# Solution sheet: band gap of crystals of space group Pmm2 that contain nitrogen

The candidates are 11 crystals of space group Pmm2 that contain nitrogen. The goal is a band gap of 0.20 eV, within 0.05 eV. We calculate the band gap of one candidate after another, with LDA in GPAW 26.7.0. The crystal structures were relaxed beforehand with a different method, rev-vdW-DF2.

Known values of the mean atomic mass for all candidates:

| candidate | mean atomic mass (u) |
|---|---|
| AlBN2 | 16.45 |
| Al3P5N8 | 21.74 |
| SnPbNF | 89.73 |
| InB3As2N2 | 40.64 |
| AlB3As2N2 | 29.66 |
| InBN2 | 38.41 |
| B2PN | 16.65 |
| Ga2B2PN3 | 29.26 |
| GaB3As2N2 | 35.00 |
| Al2B2SbN3 | 29.92 |
| Al2B2AsN3 | 24.07 |

Earlier results for crystals of space group Pmm2 that contain nitrogen show that a higher mean atomic mass mostly goes with a smaller band gap. We use this to choose.

B2PN is calculated first. Its band gap is 1.21 eV.

This is too high, so we need a higher mean atomic mass. InB3As2N2 has 40.64 u. Its result is 0.00 eV.

A straight line through the last two results puts the target at a mean atomic mass of about 36.67 u. Of those left, GaB3As2N2 comes nearest, with 35.00 u. It gives 0.24 eV.

The result meets 0.20 eV. This is the crystal we sought, found after three runs.